The search covers 11 crystals of space group P4mm, with the goal of a mean nearest-neighbour distance of 2.47 Å to within 0.02 Å. Candidates are calculated one by one with MS2 as implemented in VASP 6.6.1.

The following table gives the known mean atomic mass of every candidate.

| candidate | mean atomic mass (u) |
|---|---|
| HfPbO3 | 86.74 |
| Pd2SiGe | 78.39 |
| MgTiO3 | 24.03 |
| TiTaNbCo9 | 71.01 |
| BaTiO3 | 46.64 |
| Li2PbBiP | 92.21 |
| CoNiSiGe | 54.59 |
| BaZr2PbO6 | 62.30 |
| SnPbO3 | 74.78 |
| Li2PbBiSb | 110.36 |
| PbTiO3 | 60.61 |

Earlier results for crystals of space group P4mm indicate that the mean atomic mass and the mean nearest-neighbour distance mostly rise together. Candidates with a higher mean atomic mass are therefore expected to have a larger mean nearest-neighbour distance. The first calculation is made for SnPbO3 and yields 2.13 Å. The value falls short of the target. The next choice is Li2PbBiSb, which has a higher mean atomic mass of 110.36 u, and the calculation gives 2.91 Å. The last two results, joined by a straight line, indicate a mean atomic mass of about 90.29 u. The next candidate is therefore Li2PbBiP, whose mean atomic mass of 92.21 u is closest, and the calculation gives 2.66 Å. From the last two results, a linear estimate puts the target at a mean atomic mass of about 78.42 u. The best match among the remaining candidates is Pd2SiGe, with 78.39 u. It gives 2.51 Å. The interval from 74.78 u to 78.39 u is where, according to the results and the guiding rule, the mean atomic mass of the wanted crystal should lie. None of the candidates not yet computed falls inside it, and the search therefore ended without a result. Its closest approach was Pd2SiGe, at 2.51 Å.